Task: find the pressure at which the shortest interatomic distance of Na (bcc) reached 3.584 Å, within 0.009 Å. Calculations were run with PBEsol in the unnamed plane-wave code. Only the settings -1, 0, 0.3, 0.7, 1.5, 3, 5, 7.5 and 10 GPa were available for runs.

Started at 0 GPa. Result: 3.611 Å. So far the result was too high. It is known that pressure usually brings the atoms closer together. On that basis 0.7 GPa was chosen next. It gave 3.518 Å. Fitting a straight line to the last two runs gave about 0.20 GPa. The closest setting on hand, 0.3 GPa, was run next and gave 3.568 Å. The search ended without a match. The target, 3.584 Å, lay between the results for 0 GPa and 0.3 GPa, two neighbouring settings, yet both missed it by more than the tolerance. 0.3 GPa came closest at 3.568 Å. Linear interpolation put the target at roughly 0.19 GPa.